Locating the share of Sn replaced by C that yields a desired volume per atom for Si2Sn (Cm)

This section locates the share of Sn replaced by C at which the calculated volume per atom of Si2Sn (Cm) equals 19.24 Å³, within 0.60 Å³. All runs use PET-OMAD-S in UPET. The accessible settings are restricted to 0, 25, 50, 75 and 100 %.

Starting from 50 %, the calculation gives 17.96 Å³. With the result below the target and only one point available, a run at 75 % tests the direction. It returns 15.42 Å³.

That step was in the wrong direction. A run on the opposite side, at 25 %, yields 20.96 Å³. Between the neighbouring settings 25 % and 50 %, the results enclose the target of 19.24 Å³ without either falling inside the tolerance. The best available value is 17.96 Å³, obtained with 50 %. Interpolating linearly, the target would be reached at about 39 %.